Crystals of four elements with a given maximum zone-centre phonon frequency without LO shift

Target: a maximum zone-centre phonon frequency without LO shift of 369.14 cm⁻¹ (within 10.00 cm⁻¹) among 10 crystals of four elements. Candidates are calculated one at a time with SOGGA using VASP.

Earlier calculations provide the mean nearest-neighbour distance for all candidates, as shown here.

| candidate | mean nearest-neighbour distance (Å) |
|---|---|
| Mg2AlCuSe4 (I-42m) | 2.442 |
| AlGa2AsN2 (P3m1) | 2.008 |
| Ga2SbAsN2 (P3m1) | 2.133 |
| MgZn2SeS2 (I-4m2) | 2.366 |
| In4SeC2S (I-4) | 2.285 |
| Zn2BeSeS2 (I-4m2) | 2.245 |
| YSc2InN4 (P4/mmm) | 2.309 |
| ZnCu2GeSe4 (I-42m) | 2.378 |
| Ga2InAsN2 (P3m1) | 2.089 |
| Al4SeC2S (I-4) | 2.074 |

In earlier results for crystals of four elements, those whose mean nearest-neighbour distance is larger mostly have a lower maximum zone-centre phonon frequency without LO shift. The selection follows this rule, restricted to crystals of four elements.

Al4SeC2S comes first and gives 763.87 cm⁻¹.

This is too high, so a crystal with a larger mean nearest-neighbour distance is next: Mg2AlCuSe4, with 2.442 Å. It gives 346.75 cm⁻¹.

Drawing a straight line through the last two results gives a mean nearest-neighbour distance near 2.422 Å. ZnCu2GeSe4, with 2.378 Å, is the closest left and gives 265.18 cm⁻¹.

Contrary to the rule of thumb, ZnCu2GeSe4 moves the result away from the target, which shows that the mean nearest-neighbour distance is not the only factor. The search continues. The next candidate, In4SeC2S, has a smaller mean nearest-neighbour distance of 2.285 Å and gives 622.10 cm⁻¹.

A straight line through the last two results puts the target at a mean nearest-neighbour distance of about 2.351 Å. MgZn2SeS2 comes nearest among those left (2.366 Å) and gives 365.69 cm⁻¹.

This crystal is the one that was looked for. No further candidates are checked.